The question addressed here is at which biaxial strain in the (001) plane the mean nearest-neighbour distance of Ba2ScNbO6 (P4/mmm) comes to 2.1465 Å, allowing a deviation of 0.0020 Å. Calculations with PBEsol, run in VASP 6.6.1, are used to answer it. Calculations in this data set can be run only at -3, -2, -1 and 0 %, and no intermediate settings are available.

Starting at 0 %, the value obtained is 2.1613 Å. The value so far was too high, and since stretching a crystal usually moves its atoms apart, the search moved to -2 %, which gave 2.1428 Å.

Because the values at -2 % and 0 % lie on either side of the target, the next point is chosen at -1 %, between them. It gives 2.1519 Å. No setting met the tolerance. -2 % and -1 % are neighbouring settings whose results lie on either side of the target of 2.1465 Å, but neither comes close enough. The closer of the two is -2 %, with 2.1428 Å, and a straight line between the two results reaches the target at about -1.6 %.

The table below lists every run described above in the order in which it was carried out.

| strain (%) | mean nearest-neighbour distance (Å) |
|---|---|
| 0 | 2.1613 |
| -2 | 2.1428 |
| -1 | 2.1519 |